On the pressure required for a given linear thermal expansion coefficient at 300 K of LiCl (rock salt)

This problem asks for the pressure that brings the linear thermal expansion coefficient at 300 K of LiCl (rock salt) to 30 ×10⁻⁶/K, within 1 ×10⁻⁶/K. Each run is a PBEsol calculation in VASP 6.6.1. The settings for which runs can be made are limited to 0, 2.5, 5 and 7.5 GPa. Values between or beyond these cannot be calculated.

A first run is made at 0 GPa. It gives 41 ×10⁻⁶/K. The first run, at the extreme setting, gave a value that was too high, which leaves only one direction open. The run at 2.5 GPa comes next and yields 30 ×10⁻⁶/K. This is within the tolerance, and the search ends here.